Calculations with rSCAN in GPAW 26.7.0 are used to determine the strain along [0001] under uniaxial stress at which CrSi2 (P6_422) attains a minimum direct gap of 0.711 eV, to within 0.005 eV. At our disposal are runs at the settings -2.4, -1.2, 0, +1.2 and +2.4 % and at no others, and it is within this set that the answer has to be found.

A first calculation at 0 % yields 0.752 eV. As the result is too high and one run is not enough to tell the direction, we try +2.4 % next, which gives 0.812 eV. Taking the last two results as lying on a straight line gives an estimate of about -1.6 % for the target. The closest setting available is -1.2 %, where the calculation gives 0.725 eV. Since the last step moved towards the target without reaching it, the setting is carried on to -2.4 %, which yields 0.699 eV. Although the results for -2.4 % and -1.2 %, which are neighbours among the available settings, bracket 0.711 eV, neither falls within the tolerance, and the search closes without success. The closer result belongs to -2.4 %, at 0.699 eV, and a linear interpolation places the target at roughly -1.8 %.

The table below summarises the full sequence of runs just described, from the first to the last.

\begin{tabular}{lr}
\hline
strain (\%) & minimum direct gap (eV) \\
\hline
0 & 0.752 \\
2.4 & 0.812 \\
-1.2 & 0.725 \\
-2.4 & 0.699 \\
\hline
\end{tabular}